MgSnN2 (R3m): adjusting the strain along [0001] under uniaxial stress to reach a set volume per atom

For MgSnN2 (R3m), we look for the strain along [0001] under uniaxial stress at which the volume per atom comes to 14.309 Å³, allowing a deviation of 0.010 Å³. Each run uses SevenNet-0+D3(BJ) in SevenNet. Calculations are available only at the following settings: 0, +1, +2 and +3 %.

To start, we try 0 %, which gives 14.129 Å³. Recall that stretching a crystal usually gives it more volume. The value so far being too low, the next run takes +1 %, and the result is 14.215 Å³. A straight line through the last two runs reaches the target at about +2.1 %. The nearest available setting is +2 %, which gives 14.304 Å³. This is within the tolerance, so the search ends.

Gathered in one place, the runs of this exercise are listed below in the sequence in which they were made.

```
strain (%)	volume per atom (Å³)
0	14.129
1	14.215
2	14.304
```